# Finding the pressure that gives SrLi2SnS4 (I-42m) a chosen volume per atom

At which pressure does the volume per atom of SrLi2SnS4 (I-42m) come to 20.7 Å³? The tolerance is 0.1 Å³. To answer this, I ran PBEsol calculations in the unnamed plane-wave code. Results can be computed for 0, 1, 2 and 3 GPa, but not for any other setting.

The search begins at 0 GPa. Here the result is 21.6 Å³. So far the result is too high. Since pressure lowers the volume per atom, the next setting should be 1 GPa. The run with 1 GPa gives 21.1 Å³. The last two runs define a straight line. This line reaches the target at roughly 1.8 GPa. The run at the nearest setting, 2 GPa, gives 20.7 Å³. The target of 20.7 Å³ is met within the tolerance. The search took three runs.

The table below lists all runs described above, in the order they were made.

<table>
<tr><th>pressure (GPa)</th><th>volume per atom (Å³)</th></tr>
<tr><td>0</td><td>21.6</td></tr>
<tr><td>1</td><td>21.1</td></tr>
<tr><td>2</td><td>20.7</td></tr>
</table>